This page tracks a search: what biaxial strain in the (001) plane brings the minimum direct gap of Cs2TlBiBr6 (Fm-3m) to 1.620 eV, to within 0.020 eV? The calculations use PBE in CP2K. We can run the calculations only at -2.4, -1.6, -0.8 and 0 %.

We begin with −1.6 %, which gives 1.505 eV. This is too low, and one run does not show which way to go, so we try −0.8 % next. It gives 1.607 eV. This lies within the tolerance, so the search stops here after two runs.